The aim was to find the pressure at which the minimum direct gap of CaS (rock salt) came to 3.01 eV, within 0.01 eV. The runs used AM05 in Elk 10.4.9. Before these calculations, the crystal structures had been relaxed with PBEsol. Only a fixed set of settings was available for the simulations: 0, 1, 2 and 3 GPa.

The search began at 0 GPa, which gave 3.04 eV. An extreme setting opened the search and produced a value above the target. The next step therefore went the only way left, to 2 GPa, where the result was 2.98 eV. Drawing a straight line through the two latest results suggested about 1.0 GPa. The nearest setting, 1 GPa, gave 3.01 eV. This matched 3.01 eV closely enough, and the search was complete.